Biaxial strain in the (110) plane as a route to a target mean nearest-neighbour distance in Cu3N (ReO3 type)

Calculations with LDA in VASP are used to find the biaxial strain in the (110) plane at which Cu3N (ReO3 type) has a mean nearest-neighbour distance of 1.871 Å. A deviation of up to 0.001 Å is accepted. The search is limited to the settings -1.6, -0.8, 0, +0.8 and +1.6 %, since runs are possible there and nowhere else.

The first setting is 0 %, and it gives 1.865 Å. So far the result is too low. It is known that stretching a crystal usually moves its atoms apart. This points to +0.8 % as the next setting, which gives 1.868 Å. By a linear estimate from the last two runs, the target lies at about +1.60 %. The next run uses the nearest setting, +1.6 %, and gives 1.872 Å. That meets the target within the tolerance, so the search finishes with three runs.